Setting the volume per atom of Nb2Cr2CN (P4mm) through the choice of biaxial strain in the (001) plane

We want the biaxial strain in the (001) plane at which Nb2Cr2CN (P4mm) has a volume per atom of 10.901 Å³, to within 0.020 Å³. The runs use PET-OMAD-S in UPET 0.3.1. The available settings are -2.25, -1.5, -0.75 and 0 %. There are no runs at any other setting.

First run, at 0 %: 11.140 Å³. Current value: too high. The physics says that stretching a crystal usually gives it more volume, so the next setting is -0.75 %, and it yields 11.026 Å³. Draw a straight line through the last two points: it hits the target near -1.57 %. We take -1.5 %, the closest setting, and get 10.910 Å³. Inside the tolerance. The search finishes after three runs.